## Finding the share of Cr replaced by Co that gives CrSBr (single layer) a target lattice parameter b

This search asks at which share of Cr replaced by Co the lattice parameter b of CrSBr (single layer) reaches 4.74 Å, within 0.02 Å. PBE calculations in SIESTA answer it. A run is possible at 0, 25, 50, 75 and 100 %, and at no setting in between or beyond.

At 50 %, the first calculation yields 4.59 Å. Since the value is too low and one run gives no direction, the next run goes to 25 %. It returns 4.67 Å. From a linear estimate through the last two points, the target lies near 3 %. We take 0 %, the nearest setting, and get 4.74 Å. That matches the target of 4.74 Å within the tolerance, and the search ends after three runs.